Using optB88-vdW in CP2K 2026.2, I searched for the strain along [11-20] under uniaxial stress at which WMo3Se2S6 (P-6m2) has a band gap of 0.693 eV, to within 0.010 eV. I used structures relaxed with PBE+D3(BJ) as input for these calculations. The available runs cover 0, +0.75, +1.5 and +2.25 % and nothing in between.

Starting at 0 %, I obtain 0.748 eV. My first run used a setting at one end of the available range, and the value came out too high. That left only the settings on one side. I ran +1.5 % next, and it gave 0.660 eV. By a linear estimate from the last two runs, the target lies near +0.94 %. I run the closest available setting, +0.75 %, and get 0.719 eV. This search has no successful setting. Between the neighbouring settings +0.75 % and +1.5 % the result passes the target of 0.693 eV, but neither run lands within the tolerance. I record +0.75 %, at 0.719 eV, as the closest. A straight line between the two results crosses the target at about +1.08 %.